For RuPbO4 (P-42_1m), the biaxial strain in the (100) plane is to be found at which the volume per atom equals 12.19 Å³ within 0.02 Å³. Runs are made with PBEsol in VASP. Calculations are available only at the settings -3, -2, -1 and 0 %.

The initial run is carried out at 0 % and gives 12.38 Å³.

So far the value is too high. It is known that stretching a crystal usually gives it more volume, and the search is therefore moved to -2 %, where 12.19 Å³ results. The run at -2 % gives 12.19 Å³, which satisfies the target. In all, two runs were required.